To determine the biaxial strain in the (001) plane at which B2AsN (P-4m2) attains a mean nearest-neighbour distance of 1.8171 Å, within 0.0020 Å, a series of PET-OMat-S calculations was carried out in UPET 0.3.1. Calculations are available only at -2, -1, 0, +1 and +2 %, so the search is confined to these settings.

The first calculation, at 0 %, gives 1.7927 Å.

Because stretching a crystal usually moves its atoms apart, a result that is too low points to the side of the range where +2 % lies, and the run at that setting gave 1.8168 Å. This lies within the tolerance, and the search ended there.